For YCu (CsCl type), the aim is a volume per atom of 22.350 Å³, within 0.100 Å³. The question is what share of Cu replaced by Au gets there, and PET-OMAD-S calculations in UPET 0.3.1 answer it. Runs are possible at 0, 33.3, 66.7 and 100 %, and at no other settings.

A first calculation is made at 0 %. It returns 20.069 Å³. A shortfall at the very edge of the range tells us where not to look. The search therefore continues on the one remaining side with 33.3 %, which returns 20.926 Å³.

A linear estimate puts the target at about 89 %. With 100 % as the closest available setting, the calculation returns 22.320 Å³. That meets the target within the tolerance, so no further runs are needed.